At which pressure does the lattice parameter a of NbSbO4 (Cmmm) come to 6.8581 Å, within 0.0080 Å? Calculations with PBEsol, run in the unnamed code, are used to settle this. No runs can be made between the listed settings, which are 0, 4, 8 and 12 GPa.

The first run, at 4 GPa, gives 6.9698 Å. The latest result is too high. The next setting is taken from the side indicated by the fact that pressure usually shortens the lattice parameters, so the search proceeds to 12 GPa, where the value is 6.8620 Å. The value is close enough to the target, and the workflow ends the search at this point.